The target is a minimum direct gap of 0.287 eV for ScGeSbSe4 (R3m), with a tolerance of 0.004 eV. The setting varied is biaxial strain in the (0001) plane. Each run is an r2SCAN+rVV10 calculation in VASP. Only -0.8, 0, +0.8 and +1.6 % can be used as settings.

The first run, at 0 %, gives 0.329 eV. The value is above the target. A second run at −0.8 % is needed to find the direction. It gives 0.375 eV.

By a straight line through the last two results, the target lies at about +0.73 %. +0.8 % is the nearest setting that can be used. It gives 0.298 eV. The last change moved the value the right way. Going further, to +1.6 %, gives 0.279 eV. +0.8 % and +1.6 % are neighbouring settings. The target of 0.287 eV lies between their results. Neither result is within the tolerance. The closer one is +1.6 %, with 0.279 eV. A straight line between the two results reaches 0.287 eV at about +1.26 %.